The task is to find the pressure at which the band gap of GaN (zinc blende) reaches 1.60 eV, to within 0.01 eV. Calculations with PBE in the unnamed plane-wave code are used to answer it. Runs are limited to -2, -1, 0, 0.3, 0.7, 1.5, 3, 5, 7.5 and 10 GPa, and no intermediate settings are available.

Starting at −2 GPa, the value obtained is 1.47 eV. Starting from an extreme setting produced a value that is too low, so every remaining candidate lies on the opposite side. Running 0 GPa next yields 1.54 eV. A straight line through the last two runs suggests 1.71 GPa. The nearest setting that can be used is 1.5 GPa, giving 1.60 eV. The result is within tolerance of the target of 1.60 eV, and the search closes here.